The transverse speed of sound across crystals of space group P4/mmm and the search for a match

The question here is which of 9 crystals of space group P4/mmm has a transverse speed of sound of 4.164 km/s to within 0.090 km/s. We calculate the transverse speed of sound candidate by candidate with SevenNet-l3i5, using SevenNet 0.13.0. The mean atomic mass of each candidate is already available, as the following table shows.

```
candidate	mean atomic mass (u)
ZnGaCu2	65.55
NaLaSi2O6	31.41
Mg2ZnCdO4	36.30
Mg2ZnCdS4	44.33
InAgO	79.56
Na2BrCl	40.33
Sr3Hf2NbO9	57.12
Mg2ZnCdSe4	67.79
TiPbSeO2	73.21
```

Earlier results for crystals of space group P4/mmm show that those with a higher mean atomic mass mostly have a lower transverse speed of sound, and we use this to guide the choice among them.

Calculating Sr3Hf2NbO9 first, we find a transverse speed of sound of 3.456 km/s. Since the value is too low, the next candidate should have a lower mean atomic mass. We chose Mg2ZnCdS4, with 44.33 u, and found 2.963 km/s. Contrary to the rule of thumb, Mg2ZnCdS4 takes us further from the target. The mean atomic mass evidently does not decide everything, and the search goes on. Being below the target, this calls for a candidate with a lower mean atomic mass. NaLaSi2O6, at 31.41 u, gives 4.165 km/s. This meets the target of 4.164 km/s within the tolerance, so the search ends with this crystal.